**Searching crystals of space group I-4m2 for a chosen band gap**

We search 12 crystals of space group I-4m2 for a band gap of 2.298 eV, within 0.200 eV, calculating one candidate at a time with HSE06 in VASP 6.6.1. Before these calculations, we relax the crystal structures with PBEsol.

For each candidate, the table gives the known mean atomic mass.

\begin{tabular}{lr}
\hline
candidate & mean atomic mass (u) \\
\hline
CsRbSnI6 & 122.05 \\
BeHg2SeS2 & 92.21 \\
GaIn2N3 & 56.90 \\
AlIn2Sb3 & 103.65 \\
Ga2GeTe4 & 103.21 \\
Al2GaAsP2 & 43.43 \\
GaIn2As3 & 87.35 \\
Ga2InBi2P & 117.20 \\
LaYP2O8 & 34.81 \\
Ga3SbP2 & 65.48 \\
LiCr4BiO8 & 39.42 \\
Y2VPO8 & 32.31 \\
\hline
\end{tabular}

Earlier results for crystals of space group I-4m2 show that those with a higher mean atomic mass mostly have a smaller band gap. We use this to guide the choice.

We start with GaIn2As3, whose band gap comes out at 0.626 eV. Since the value lies below the target, we move to a lower mean atomic mass and take Ga3SbP2, at 65.48 u. It yields 1.278 eV. That is too low, so we turn to a crystal with a lower mean atomic mass: GaIn2N3, with 56.90 u. It gives 1.068 eV. GaIn2N3 goes the wrong way. The rule of thumb fails here, and other factors besides the mean atomic mass matter. We need a higher value, so we choose LiCr4BiO8, with a lower mean atomic mass of 39.42 u. Its result is 3.189 eV. The last two results, on a straight line, place the target at a mean atomic mass near 46.76 u. Al2GaAsP2 lies closest with 43.43 u and gives 2.228 eV. So this is the crystal we want. The search takes five runs in total.